We search 13 crystals of space group P-4m2 for one with a mean nearest-neighbour distance of 2.79 Å, within 0.02 Å, and calculate the mean nearest-neighbour distance with r2SCAN+rVV10 in VASP 6.6.1 for one candidate at a time. Each candidate comes with a known mean atomic mass, listed below.

```json
[
  {"candidate": "ZrHf3O8", "mean atomic mass (u)": 63},
  {"candidate": "HgPbS2", "mean atomic mass (u)": 118},
  {"candidate": "GaAlSb2", "mean atomic mass (u)": 85},
  {"candidate": "Zn2TeS", "mean atomic mass (u)": 73},
  {"candidate": "SiGe2Sn", "mean atomic mass (u)": 73},
  {"candidate": "SiGe2C", "mean atomic mass (u)": 46},
  {"candidate": "GaAlP2", "mean atomic mass (u)": 40},
  {"candidate": "MgCdSe2", "mean atomic mass (u)": 74},
  {"candidate": "B2PN", "mean atomic mass (u)": 17},
  {"candidate": "In2SbP", "mean atomic mass (u)": 96},
  {"candidate": "In2AsN", "mean atomic mass (u)": 80},
  {"candidate": "MgHgTe2", "mean atomic mass (u)": 120},
  {"candidate": "GaInAsP", "mean atomic mass (u)": 73}
]
```

Earlier results for crystals of space group P-4m2 show that those with a higher mean atomic mass mostly have a larger mean nearest-neighbour distance, and this guides the choice.

The first candidate is SiGe2C, and its mean nearest-neighbour distance comes out at 2.15 Å. Too low. We therefore turn to HgPbS2, whose mean atomic mass is higher at 118 u, and obtain 2.64 Å. We are below the target and move to a higher mean atomic mass: MgHgTe2, at 120 u, yields 2.80 Å. The result identifies this crystal as the one sought, which completes the search.